**Search for a target mean nearest-neighbour distance among crystals of space group R3m that contain arsenic**

We search 8 crystals of space group R3m that contain arsenic for a mean nearest-neighbour distance of 2.7552 Å, allowing a tolerance of 0.0080 Å. Each candidate is treated individually with SIESTA at the optB88-vdW level. The candidates and their known mean atomic mass are listed as follows.

| candidate | mean atomic mass (u) |
|---|---|
| Cd2AsI | 107 |
| In5Sb4As | 114 |
| Cd2AsBr | 95 |
| Cd2AsCl | 84 |
| Ga2In2SbAs3 | 89 |
| Al5As3P2 | 42 |
| HgSnBiAs | 151 |
| Ga2In2As3P | 78 |

As earlier results for crystals of space group R3m that contain arsenic show, candidates whose mean atomic mass is higher usually have a mean nearest-neighbour distance that is larger as well. The search is steered by this trend.

Calculation of the mean nearest-neighbour distance of Ga2In2As3P, the first candidate, gives 2.5418 Å. This result is too low, so a crystal with a higher mean atomic mass is chosen next: HgSnBiAs, with a mean atomic mass of 151 u. It gives 2.7500 Å. This crystal is therefore the one sought, and the search ends after two runs.